# Dependence of the density of Ga2O3 (C2/m) on share of Ga replaced by Al

The aim is to find the share of Ga replaced by Al for which Ga2O3 (C2/m) has a density of 3.575 g/cm³, to within 0.100 g/cm³. Calculations with SevenNet-0, carried out in SevenNet 0.13.0, serve this purpose. Results can be obtained at 0, 25, 50, 75 and 100 %, and at no other settings.

An initial calculation at 50 % yields 4.628 g/cm³.

This value is too high, and a single run does not indicate in which direction to proceed. A second run is therefore made at 25 %, giving 5.223 g/cm³.

A straight line fitted to the last two values meets the target at approximately 94 %. The run at 100 %, the setting closest to this estimate, returns 3.511 g/cm³.

This agrees with the target within the tolerance, so no further calculation is required.